The question for Nb3VC2 (P3m1) is at which thickness of a film with (11-20) faces its mean nearest-neighbour distance reaches 2.054 Å, within 0.001 Å. We answer it with PET-OMAD-S calculations in UPET. Keep in mind that the calculations can only be done at 4.6, 6.2, 7.7 and 9.3 Å.

We start at 7.7 Å and get 2.063 Å. That is too high, and one run does not show which way to move, so the second run goes at 6.2 Å. It gives 2.054 Å. Good enough: it is inside the tolerance band around 2.054 Å, so no further runs are needed.